## Screening films with (001) faces that contain silicon for a target work function

To find which of 12 films with (001) faces that contain silicon reaches a work function of 3.847 eV within 0.050 eV, candidates are calculated in turn with PBEsol in VASP. The table below gives the mean nearest-neighbour distance of each candidate, taken from earlier calculations.

```
candidate	crystal structure	film	mean nearest-neighbour distance (Å)
LaSi(001)	Pnma	6.0 Å	2.695
NiSi(001)	Pmmn	9.4 Å	2.337
HfTiSi(001)	Cmcm	4.3 Å	2.656
Si2C3(001)	C2/m	12.7 Å	1.674
Co3Ni2Si10(001)	C2/m	8.0 Å	2.288
TiSiGe(001)	P2/c	4.2 Å	2.484
ZrPtSi(001)	Pnma	11.3 Å	2.553
NbIrSi(001)	Pnma	3.6 Å	2.438
TiSi2(001)	Fddd	4.2 Å	2.472
NbWMoSi6(001)	–	10 Å, Nb at the surface	2.586
CoIrSiGe(001)	P2_1	4.7 Å	2.369
TiNiSi2(001)	Pmmn	4.8 Å	2.354
```

Earlier results for films with (001) faces that contain silicon show that those with a larger mean nearest-neighbour distance mostly have a smaller work function. This trend guides the choice of the next candidate.

The search starts with NbWMoSi6(001). Its calculated work function is 4.759 eV.

Since the last result is too high, LaSi(001) is chosen next for its larger mean nearest-neighbour distance of 2.695 Å. The calculation gives 2.959 eV.

A straight line through the last two results puts the target at a mean nearest-neighbour distance of about 2.641 Å. Of the candidates left, HfTiSi(001) (2.656 Å) comes nearest, and it gave 3.835 eV.

Its result matches the target of 3.847 eV within the tolerance, so the search stops after three runs with this crystal.